Using the unnamed code with r2SCAN, candidates among 14 crystals with the spinel structure are calculated one by one until one has a maximum zone-centre phonon frequency without LO shift of 404.84 cm⁻¹, within 20.00 cm⁻¹.

From previous calculations, the mean nearest-neighbour distance of each candidate is listed below.

| candidate | mean nearest-neighbour distance (Å) |
|---|---|
| Mg2TiO4 | 1.91 |
| Co2CuS4 | 2.24 |
| Y2CdS4 | 2.62 |
| MgIn2O4 | 2.07 |
| MnIn2O4 | 2.11 |
| AlPt2O4 | 1.92 |
| MgAl2O4 | 1.92 |
| Na2MoO4 | 1.95 |
| In2CdO4 | 2.19 |
| Cr2CdS4 | 2.44 |
| Mg2SnO4 | 2.00 |
| ZnGa2O4 | 1.98 |
| Ga2CdO4 | 2.03 |
| CaIn2O4 | 2.20 |

Among crystals with the spinel structure, a larger mean nearest-neighbour distance mostly goes with a lower maximum zone-centre phonon frequency without LO shift, according to earlier results. The choice follows this. Starting with ZnGa2O4, the maximum zone-centre phonon frequency without LO shift comes out at 709.23 cm⁻¹. To bring the value down, Co2CuS4 is chosen (mean nearest-neighbour distance 2.24 Å, larger). Result: 411.47 cm⁻¹. This is the crystal that was looked for, so the search stops here.